The target is a pressure of 3 GPa for Ti (P6/mmm), within 1 GPa. The setting to vary is the uniaxial strain along y. Each run uses PBE in the unnamed code. The search is limited to the settings -2.85, +1.3, +1.98 and +2.79 %.

A run at +1.3 % comes first. It returns −1 GPa. The value so far is too low. We know that stretching a crystal lowers the pressure in it. The next setting is therefore −2.85 %. It gives 3 GPa. This matches the target of 3 GPa within the tolerance. The search ends after two runs.